### Finding the biaxial strain in the (001) plane that gives Cs2RbBiF6 (Fm-3m) a chosen volume per atom

For Cs2RbBiF6 (Fm-3m), the biaxial strain in the (001) plane is sought at which the volume per atom comes to 24.2 Å³ (within 0.1 Å³). The runs use r2SCAN in VASP 6.6.1. Runs are possible only at the following settings: -0.8, 0, +0.8 and +1.6 %.

A first run at +0.8 % yields 23.9 Å³. So far the value is too low, and stretching a crystal usually gives it more volume. Hence the next run uses +1.6 %. Result: 24.2 Å³. The result is close enough to 24.2 Å³, and the search is complete after two runs.